The target is a transverse speed of sound of 2.48 km/s, with a tolerance of 0.06 km/s, among 14 crystals that contain gallium. Each candidate is calculated separately with PBEsol in VASP. Earlier calculations already provide the volume per atom of all candidates:

| candidate | structure | volume per atom (Å³) |
|---|---|---|
| Al2GaIn2Sb5 | R3m | 31.256 |
| Ga4Sb3As | P-43m | 27.048 |
| GaP | P4_2/mnm | 21.202 |
| GaIn2AsN2 | Imm2 | 17.398 |
| AlGaIn2Sb3As | Amm2 | 30.162 |
| Ga5InP6 | P3m1 | 20.922 |
| Ga2InAsP2 | Imm2 | 22.541 |
| ZnGa2Te4 | I-4 | 29.589 |
| Sc6GaTe2 | P-62m | 21.702 |
| YGaN2 | R-3m | 11.804 |
| GaN | rock salt | 9.411 |
| TaNbGa2O8 | P2 | 10.620 |
| YGaO3 | Pnma | 10.941 |
| Al2GaAsN2 | I-4m2 | 14.126 |

Among crystals that contain gallium, a larger volume per atom has mostly gone with a lower transverse speed of sound in earlier results, so the next candidate is chosen accordingly.

1. Starting with Ga2InAsP2, the calculated transverse speed of sound is 2.92 km/s.
2. The result is above the target, so I moved to a crystal with a larger volume per atom, namely Ga4Sb3As at 27.048 Å³. It gives 2.44 km/s.

With this result inside the tolerance, the search is complete after two runs.